For WMoSe4 (P-3m1), the question is which pressure gives an effective hole mass of 0.93 mₑ within 0.01 mₑ. It is answered with LDA calculations, run in Quantum ESPRESSO. Before these calculations, the structures were relaxed with rev-vdW-DF2. The choice is limited to 0, 1.5, 3 and 6 GPa, since these are the only settings at which runs can be made.

At 6 GPa, the first run yields 0.79 mₑ. The first run used a setting at one end of the available range, and its result was too low. Only settings on one side of it remain, so the next run uses 3 GPa, which gives 0.87 mₑ. Moving on in the same direction, the next run at 1.5 GPa gives 0.93 mₑ. The result lies within the tolerance, and the search stops here.